Searching crystals that contain hydrogen for a target volume per atom

This search covers 13 crystals that contain hydrogen. The goal is a volume per atom of 13.28 Å³ within 0.20 Å³, and we calculate candidates one at a time using PBE in VASP 6.6.1.

The mean atomic mass of each candidate is known beforehand and is shown below.

| candidate | structure | mean atomic mass (u) |
|---|---|---|
| SrScH6 | Pm-3 | 17.3 |
| ZrH5 | P-4m2 | 16.0 |
| LiH | P3m1 | 4.0 |
| SnH2 | F-43m | 40.2 |
| Zr2H3 | I4/mmm | 37.1 |
| TaH | rock salt | 91.0 |
| ZrH | P4_2/mmc | 46.1 |
| Be8H | P-42m | 8.1 |
| BaH | CsCl type | 69.2 |
| Hf3H4 | I4/mmm | 77.1 |
| Ti3H2 | P-62m | 29.1 |
| ZrH5 | Cmm2 | 16.0 |
| CoSbH4 | P6/mmm | 30.8 |

Earlier results for crystals that contain hydrogen show that those with a higher mean atomic mass mostly have a larger volume per atom, which helps choose where to look next.

Our first calculation is for ZrH5 (Cmm2) and gives 8.15 Å³. Below the target. ZrH has a higher mean atomic mass, 46.1 u, and gives 13.12 Å³. This is the crystal we were looking for, so the search stops here.